Effect of share of Nb replaced by V on the mean nearest-neighbour distance of TaNb3O8 (C2/m)

The share of Nb replaced by V at which TaNb3O8 (C2/m) attains a mean nearest-neighbour distance of 2.0221 Å, within 0.0020 Å, is sought through calculations with PBE in VASP. The runs are restricted to 0, 33.3, 66.7 and 100 %.

At 100 % the result is 1.9641 Å. Since the result at the extreme setting was already too low, the search continues on the one remaining side with 66.7 %, which gives 1.9970 Å.

By a straight line through the two latest runs, the target lies at about 41 %, so 33.3 % is next, giving 2.0225 Å. The result matches the target of 2.0221 Å within the tolerance, so the search ends after three runs.

The runs described above are listed below in the order performed.

```
share replaced (%),mean nearest-neighbour distance (Å)
100,1.9641
66.7,1.9970
33.3,2.0225
```